For Ir (hcp), the pressure is sought at which the density of states near the Fermi level comes to 1.161 states/eV per atom, within 0.005 states/eV per atom. Each run is a calculation with TPSS in Quantum ESPRESSO. These calculations start from structures that had already been relaxed with r2SCAN. The set of settings at which calculations were possible is limited to 0, 5, 10, 15 and 20 GPa.

A first run is made at 15 GPa, giving 1.108 states/eV per atom. This value is too low. Since a single run does not indicate in which direction to proceed, a second calculation is made at 20 GPa, which yields 1.086 states/eV per atom. On a linear estimate from the last two points, the target should be reached at roughly 3.0 GPa. At 5 GPa, the nearest setting available, the calculation gives 1.158 states/eV per atom. With this result inside the tolerance, the search is complete after three runs.